## Tuning the band gap of SiO2 (P3_221) through the thickness of a film with (0001) faces

We searched for the thickness of a film with (0001) faces that gave SiO2 (P3_221) a band gap of 3.822 eV, within 0.006 eV. The calculations used LDA in GPAW 26.7.0. A prior relaxation with r2SCAN supplied the crystal structures. Runs were possible only at 7.3, 9.1, 10.9 and 12.7 Å.

A first run at 9.1 Å came out at 3.890 eV. The value lay above the target. One run could not tell us which way to move. At 10.9 Å, we got 3.929 eV. The step led away from the target. On the other side, at 7.3 Å, we got 3.824 eV. That fell within the tolerance. No further run was needed.